Question: at what biaxial strain in the (001) plane is the mean nearest-neighbour distance of TiFe2Sn (Heusler) equal to 2.5926 Å, within 0.0010 Å? Method: PET-OMat-S calculations with UPET 0.3.1. Keep in mind that runs can be done at -2.4, -1.6, -0.8 and 0 % and nowhere in between.

At 0 %, the first result is 2.6171 Å. Because stretching a crystal usually moves its atoms apart, a value that is too high points to -1.6 %. That run gives 2.5999 Å.

A linear estimate from the last two runs points to about -2.28 %, so we run at -2.4 %, the closest setting, and get 2.5923 Å. This meets the target within the tolerance, and the search ends.